**Which biaxial strain in the (100) plane gives the target strain normal to the plane for AlGa4InAs2P4 (Cm)**

I searched for the biaxial strain in the (100) plane that gave AlGa4InAs2P4 (Cm) a strain normal to the plane of 0.653 % within 0.100 %, calculating each setting with MACE-MPA-0 in MACE 0.3.16. The set of settings open to calculation was -2, -1, +1 and +2 %, and nothing else.

The first run, at +1 %, gave -0.607 %. The result so far was too low, and a crystal that is stretched in a plane usually gets thinner across it. That pointed to -1 % as the next setting, which gave 0.612 %. With that run inside the tolerance, the search was complete after two runs.